Using GPAW 26.7.0 with LDA, we calculate the maximum atomic spin moment of 9 crystals with the Heusler structure that contain iron, one at a time, until one reaches 0.410 μB within 0.100 μB.

Earlier calculations give the volume per atom of each candidate, listed below.

| candidate | volume per atom (Å³) |
|---|---|
| FeOs2Sn | 14.29 |
| FeRu2Sn | 14.11 |
| MnAlFe2 | 10.65 |
| MnFe2Si | 10.27 |
| GaFeCo2 | 10.91 |
| AlFe2Sn | 12.58 |
| TiGaFe2 | 11.59 |
| VBeFe2 | 9.74 |
| FeIr2Sn | 14.56 |

For crystals with the Heusler structure that contain iron, earlier results suggest that the maximum atomic spin moment is mostly larger where the volume per atom is larger, and the search follows this trend.

FeIr2Sn comes first, and its maximum atomic spin moment is 2.760 μB. The value is above the target. The next candidate should have a smaller volume per atom. GaFeCo2 has 10.91 Å³, and it gives 2.614 μB. The result is above the target. Next is VBeFe2, with a smaller volume per atom of 9.74 Å³, giving 0.379 μB. With this result the crystal meets the target of 0.410 μB, and we stop after three runs.